Target: a maximum zone-centre phonon frequency without LO shift of 362.3 cm⁻¹, within 20.0 cm⁻¹. Candidates: 11 crystals that contain titanium. Method: r2SCAN in the unnamed code, one candidate per run. The mean nearest-neighbour distance of the candidates, from earlier calculations, is listed below.

```
candidate  structure  mean nearest-neighbour distance (Å)
TiSn       NiAs type                                2.813
CaTi2PbO6      I-42m                                2.075
ThTi2O6         C2/c                                1.958
TiS2          rutile                                2.369
TiCu            R-3m                                2.701
TiTaRuW        F-43m                                2.723
ScTiN2          R-3m                                2.156
Ti2Al5Mo      P4/mmm                                2.748
TiTaRe2         P4mm                                2.711
Ba2HfTiO6       Pmm2                                2.140
TiAl2Rh         P3m1                                2.629
```

This trend holds for crystals that contain titanium in earlier results: a larger mean nearest-neighbour distance mostly means a lower maximum zone-centre phonon frequency without LO shift. It guides the next choice. A first calculation, for Ba2HfTiO6, gives 712.3 cm⁻¹. This is too high, so a crystal with a larger mean nearest-neighbour distance is next: TiCu, with 2.701 Å. It gives 249.7 cm⁻¹. Linear estimate: a mean nearest-neighbour distance of about 2.564 Å. Nearest remaining candidate: TiAl2Rh, at 2.629 Å. Result: 351.2 cm⁻¹. This crystal matches the target of 362.3 cm⁻¹. No further candidates are needed.